Finding the biaxial strain in the (10-10) plane that gives ZnGeO3 (R3c) a wanted band gap

The task is to find the biaxial strain in the (10-10) plane at which the band gap of ZnGeO3 (R3c) reaches 1.50 eV, within 0.02 eV. We answer it with PBE calculations in VASP 6.6.1. Calculations are available only at -2, -1, 0, +1 and +2 %, so the answer has to be chosen from among these settings.

Starting at -1 %, the result is 1.44 eV.
The result falls short of the target, and one run cannot tell us which way to go. A second run at +1 % gives 1.16 eV.
The value moved away from the target. A run on the other side, at -2 %, gives 1.55 eV.
No available setting meets the tolerance. The settings -2 % and -1 % are neighbours and their results bracket 1.50 eV, but both miss it by too much. The best we can offer is -2 %, which gives 1.55 eV, while linear interpolation between the two places the target at roughly -1.5 %.